Target volume per atom for H10C15O2 (P-1): search over pressure

For H10C15O2 (P-1), we look for the pressure at which the volume per atom equals 8.808 Å³ to within 0.040 Å³. Each run uses PET-OMat-S+D3(BJ) in UPET. We can run the calculation at 0, 0.5, 1 and 2 GPa, but not at any other setting.

Starting from 0 GPa, the calculation returns 9.058 Å³. The value so far is too high. Since pressure lowers the volume per atom, the next run moves to 0.5 GPa. It gives 8.822 Å³. That meets the target of 8.808 Å³ within the tolerance. The search ends after two runs.